### Zr2Ti3N5 (R-3m): locating the biaxial strain in the (0001) plane that yields a chosen in-plane stress

The aim is to find the biaxial strain in the (0001) plane that brings the in-plane stress of Zr2Ti3N5 (R-3m) to 2.00 GPa, within a tolerance of 0.40 GPa. The calculations are carried out with PET-MAD-S 1.6 in UPET. No settings other than -1, -0.5, +0.5 and +1 % could be computed in this series.

The initial run at +1 % returned 3.81 GPa. The present result is too high, and because more stretching needs more tensile stress, the appropriate side of the range is clear. The next run, at -0.5 %, returned -1.90 GPa. According to a linear estimate based on the last two runs, the target lies at about +0.52 %. The nearest possible setting is +0.5 %, and it gave 1.93 GPa. The result agrees with the target of 2.00 GPa within the tolerance, so no further runs are needed. The search took three runs.